# Effect of pressure on the density of Al3As2P (Imm2)

Calculations with CHGNet 0.3.0 in the chgnet package locate the pressure that brings the density of Al3As2P (Imm2) to 3.29 g/cm³, within 0.01 g/cm³. Values exist only at 0, 1.5, 3 and 6 GPa, with no intermediate settings.

At 0 GPa the result is 3.22 g/cm³. With the current value too low, the search moves to 1.5 GPa, because pressure raises the density. This setting gives 3.29 g/cm³. This meets the target of 3.29 g/cm³: at 1.5 GPa the value is 3.29 g/cm³, after two runs.